Calculations with PBE in VASP are used to find at which thickness of a film with (001) faces the density of states near the Fermi level of Ru (fcc) comes to 1.28 states/eV per atom, within 0.03 states/eV per atom. The available settings are 3.8, 9.5, 15.2 and 21 Å. No other settings can be run.

A first calculation at 15.2 Å yields 1.38 states/eV per atom. This is too high. One run does not show which way to go, so a second run is made at 3.8 Å. It gives 1.90 states/eV per atom. Wrong direction. The next setting is 21 Å, on the other side, which gives 1.30 states/eV per atom. This value is within the tolerance of the target. The search took three runs in total.